Here is how I searched 8 films that contain scandium for an ionisation energy of 5.4 eV, to within 0.1 eV. Each candidate was calculated separately with PBE0 in the unnamed plane-wave code. The structures themselves come from an earlier relaxation with PBEsol. For each candidate, the band gap is known from calculations done before:

| candidate | crystal structure | film | band gap (eV) |
|---|---|---|---|
| ScInN2(010) | Cm | 8.9 Å | 2.93 |
| Sc3InN4(11-20) | R-3m | 8.0 Å | 2.07 |
| Sc2AlInN4(11-20) | R-3m | 6.3 Å | 2.35 |
| ScTaO4(100) | Cmmm | 13.3 Å | 3.05 |
| NaScZn4N4(100) | P2/m | 11.5 Å | 2.50 |
| ScAlN2(110) | P4/mmm | 17.2 Å | 2.89 |
| YScInN3(11-20) | P3m1 | 10.0 Å | 2.60 |
| ScNiSb(110) | half-Heusler | 14.9 Å | 0.99 |

For films that contain scandium, previous results suggest that a larger band gap tends to mean a higher ionisation energy, and I picked candidates accordingly. I began with Sc3InN4(11-20) and found an ionisation energy of 4.5 eV. Too low. Next I took NaScZn4N4(100), whose band gap is larger (2.50 eV), and got 4.3 eV. This didn't follow the rule: NaScZn4N4(100) took me further from the target. Evidently band gap doesn't decide everything, so I continued. As the last result was too low, the search moved to a larger band gap and took ScInN2(010) (2.93 eV), giving 5.4 eV. That makes this the crystal I was after, matching 5.4 eV closely enough.